# Matching a wanted band gap within a set of crystals of space group Fd-3m

Which of 12 crystals of space group Fd-3m has a band gap of 0.221 eV, within 0.050 eV? We calculate the band gap one candidate at a time with PBE in VASP 6.6.1.

We start from the mean nearest-neighbour distance of each candidate, known from earlier calculations:

\begin{tabular}{lr}
\hline
candidate & mean nearest-neighbour distance (Å) \\
\hline
MgZn & 2.86 \\
Nb2Pb2O7 & 2.10 \\
Ga2Ge2O7 & 1.94 \\
AgAu & 2.93 \\
Sn3N4 & 2.15 \\
V2Pb2O7 & 2.01 \\
Ge3P4 & 2.43 \\
CsSb2Se6 & 2.83 \\
Nd2Hf2O7 & 2.15 \\
LiRhO2 & 2.11 \\
Cu3O4 & 1.96 \\
Ta2Pb2O7 & 2.11 \\
\hline
\end{tabular}

Among crystals of space group Fd-3m, a larger mean nearest-neighbour distance has mostly gone with a smaller band gap in earlier results, and this guides which candidate we try.

We start with CsSb2Se6. Its band gap comes out as 0.000 eV. The result is below the target, which points to a crystal with a smaller mean nearest-neighbour distance. For Ge3P4, with a mean nearest-neighbour distance of 2.43 Å, the value obtained is 0.000 eV. Because the result is too low, Sn3N4 is calculated next. Its mean nearest-neighbour distance of 2.15 Å is smaller, and it yields 0.210 eV. That matches the target within the tolerance. This crystal is the one we were looking for.